Task: find the pressure that gives B2AsN (P-4m2) a density of 4.910 g/cm³, within 0.009 g/cm³. The answer comes from PBEsol calculations done in CP2K 2026.2. Runs can only be done at 0, 2, 4 and 8 GPa.

Starting at 0 GPa, the calculation gives 4.811 g/cm³. The current result is too low, and pressure raises the density. The search therefore continues with 4 GPa, which gives 4.905 g/cm³. This is within the tolerance. The search is complete.